The task is to find the biaxial strain in the (001) plane at which MnFeNi3Pd3 (P-4m2) has a strain normal to the plane of 2.192 %, to within 0.200 %, using calculations with PET-OMat-S in UPET 0.3.1. Keep in mind that runs are available only at -2, -1, +1 and +2 %, so the answer has to be one of these values.

At +2 %, where we start, the calculation gives −2.407 %. Our current result is too low, and we know that a crystal that is stretched in a plane usually gets thinner across it. This tells us which side of the range to search, and the next run, with +1 %, gives −1.188 %.

Fitting a straight line through the last two runs, we expect the target at about −1.8 %, so the next run is at −2 %, the nearest possible setting. It gives 2.261 %. That is close enough to the target of 2.192 %, and the search stops after three runs.